For Ba2CaTeO6 (Fm-3m) we seek the pressure that brings its volume per atom to 14.32 Å³, allowing a tolerance of 0.06 Å³. The calculations are run with PET-OMat-S+D3(BJ) in UPET. We are restricted to the settings 0, 3, 6 and 12 GPa, since runs are possible at these and at no others.

At 0 GPa the calculation gives 15.04 Å³.

Our value is too high at this stage. Since pressure lowers the volume per atom, the next setting to try is 3 GPa, and it gives 14.67 Å³.

The straight line through the last pair of points crosses the target at about 5.8 GPa, so the next run is at 6 GPa, the nearest setting. It yields 14.34 Å³.

The value is now close enough to 14.32 Å³, and no further runs are needed.